This page tracks a search through 8 crystals that contain gallium for a band gap of 0.501 eV within 0.100 eV, with each candidate calculated separately in VASP 6.6.1 at the r2SCAN+rVV10 level. Before these calculations, all structures were relaxed with PBE. Each candidate's mean atomic mass is known in advance, as shown in the following table.

```
candidate   structure  mean atomic mass (u)
AlGa3          I4/mmm                  59.0
AlGaIn2N4          Pm                  47.8
Al2Ga3P5          R3m                  41.8
Sc2AlGaO6          R3                  28.3
ScGaN2           R-3m                  35.7
Mn2Al2GaPb       P4mm                  73.5
AlGa4P5           R3m                  46.1
MgGaInO4          R3m                  39.0
```

Earlier results for crystals that contain gallium show that those with a higher mean atomic mass mostly have a smaller band gap, and this guides which candidate to try next.

For AlGa4P5, the first candidate, the calculation yields 1.853 eV.

That is too high, so a crystal with a higher mean atomic mass is next: AlGa3, whose mean atomic mass is 59.0 u. It gives 0.000 eV.

Below target. The next choice is AlGaIn2N4, with a lower mean atomic mass of 47.8 u. Its result is 0.934 eV.

The search ends here without a match. Going by the results so far and the rule that guided the search, the crystal we are after should have a mean atomic mass between 47.8 u and 59.0 u, but none of the candidates we have not yet tried falls in that range. The closest result came from AlGaIn2N4, at 0.934 eV.